**Effective electron mass of crystals that contain zinc: search for a target value**

The search looks among 11 crystals that contain zinc for one with an effective electron mass of 0.314 mₑ, within 0.010 mₑ. Candidates are calculated one by one with LAK in VASP 6.6.1. Before these calculations, all structures had been relaxed with r2SCAN.

The following values of band gap come from earlier calculations on the candidates.

| candidate | band gap (eV) |
|---|---|
| Na2ZnSiO4 (C222_1) | 3.84 |
| Mg2Zn5CdO8 (Cm) | 1.52 |
| MgZnSe2 (Cm) | 3.04 |
| ZnCdHg2Te4 (Pmm2) | 0.44 |
| Zn5Te4S (R3m) | 1.14 |
| Zn2CdSe3 (Cmc2_1) | 1.99 |
| Mg3ZnO4 (Pm-3m) | 3.35 |
| Zn4Si3GeN8 (P1) | 3.97 |
| ZnCl2 (Pna2_1) | 4.88 |
| MgZnCl4 (Pc) | 5.45 |
| Zn2CdO3 (Cmc2_1) | 0.86 |

Earlier data on crystals that contain zinc show that the effective electron mass is mostly larger where the band gap is larger. This holds for crystals that contain zinc and directs the search.

The search starts with Zn2CdSe3, which gives 0.142 mₑ.

Too low, so the search moves to a larger band gap. Zn4Si3GeN8, with 3.97 eV, gives 0.316 mₑ.

This crystal satisfies the target, and no further candidates are needed.